# Finding the share of S replaced by Se at which WMoS4 (single layer) reaches the wanted mean nearest-neighbour distance

This report tracks a search for the share of S replaced by Se that brings the mean nearest-neighbour distance of WMoS4 (single layer) to 2.4330 Å within 0.0020 Å, using LDA in GPAW. Runs are possible only at 0, 12.5, 62.5, 75 and 100 %.

The first run, at 0 %, gives 2.3780 Å.

Result of the first run: too low, at the end of the range of settings. The search therefore continues on the one remaining side, with 12.5 %, which gives 2.3870 Å.

By a straight line through the last two points, the target lies near 76 %. At 75 %, the closest available, the result is 2.4365 Å.

The target lies between the results at 12.5 % and 75 %, so the next run is at 62.5 %, between them. It gives 2.4266 Å.

Outcome: no suitable setting. The results for the neighbours 62.5 % and 75 % enclose 2.4330 Å, both outside the tolerance. 75 % is closest, giving 2.4365 Å. The line through both results meets the target at roughly 71 %.